This section reports on a search among 10 crystals of three elements for one with a volume per atom of 12.23 Å³, with a tolerance of 0.60 Å³. Each candidate is calculated in turn with PBE+D3 in CP2K.

The known values of mean atomic mass for the candidates are collected in the table below.

```
candidate        mean atomic mass (u)
AlGaH6 (Imma)                   12.84
GeSn3Se8 (P2/m)                 88.38
CuPS2 (Amm2)                    39.66
Ca2SnO4 (Pbam)                  37.55
Hg3AsP (P-6m2)                 141.53
SbPF10 (P-1)                    28.56
GaInTe2 (R3m)                  109.94
LiSiGe (R3m)                    35.88
Al3As2N (Imm2)                  40.80
Ga3Sb2As (P3m1)                 87.94
```

The choice among the candidates draws on earlier results for crystals of three elements, in which those with a higher mean atomic mass mostly also have a larger volume per atom.

The first candidate is Ga3Sb2As, whose volume per atom comes out as 27.66 Å³. As the value is too high, the search moved to a lower mean atomic mass, taking AlGaH6 (12.84 u). The outcome was 11.95 Å³. The result matches the target of 12.23 Å³, so this is the crystal that was looked for.